The aim here is to find the thickness of a film with (001) faces at which ZnSb2O6 (P4_2/mnm) attains a minimum direct gap of 0.93 eV, to within 0.03 eV. The minimum direct gap is computed with PBEsol in GPAW. No settings other than 4.7, 9.3, 14 and 18.7 Å were considered in the runs.

Starting at 18.7 Å, the result is 0.74 eV. With the extreme setting already giving too low a value, the search can only proceed in one direction. The next run therefore uses 14 Å, and the value it gives is 0.78 eV. The value approached the target but did not reach it. Moving on to 4.7 Å, the result is 1.38 eV. Since the results at 4.7 Å and 14 Å bracket the target, we try 9.3 Å, which lies between them, and obtain 0.92 eV. That result is close enough to the target, so no further runs are needed. In total the search took four runs.